The task is to find, among 12 crystals of three elements, a crystal whose volume per atom is 11.34 Å³ within 0.50 Å³. We use PBE in VASP 6.6.1 and calculate one candidate after the other. The table below lists the mean atomic mass of each candidate, which is already known.

```json
[
  {"candidate": "Co2Ir2P (Ccc2)", "mean atomic mass (u)": 107},
  {"candidate": "NaSbO2 (C2/c)", "mean atomic mass (u)": 44},
  {"candidate": "La4Mn5As8 (Amm2)", "mean atomic mass (u)": 84},
  {"candidate": "ZrGeO4 (Pmn2_1)", "mean atomic mass (u)": 38},
  {"candidate": "VIrSb (Pbca)", "mean atomic mass (u)": 122},
  {"candidate": "MgZn3Se4 (P-43m)", "mean atomic mass (u)": 67},
  {"candidate": "Ho3Fe2Ni (P-3m1)", "mean atomic mass (u)": 111},
  {"candidate": "Mn6InSn (P-6m2)", "mean atomic mass (u)": 70},
  {"candidate": "SrGeO3 (R32)", "mean atomic mass (u)": 42},
  {"candidate": "Pr12Ni6Pb (Im-3)", "mean atomic mass (u)": 118},
  {"candidate": "Sc2BN3 (C2/m)", "mean atomic mass (u)": 24},
  {"candidate": "Ca4Mn5Ge6 (Cmc2_1)", "mean atomic mass (u)": 58}
]
```

Among crystals of three elements, earlier results show the volume per atom mostly rising with the mean atomic mass: a higher mean atomic mass usually means a larger volume per atom. This guides the search. Our first run is for SrGeO3, which gives 13.25 Å³. That is too high, so the next candidate should have a lower mean atomic mass: Sc2BN3, with 24 u. It gives 10.65 Å³. A straight line through the last two results puts the target at a mean atomic mass of about 29 u. Of the remaining candidates, ZrGeO4 (38 u) comes nearest, and it gives 11.42 Å³. This lies within the tolerance of the target, so we have found our crystal.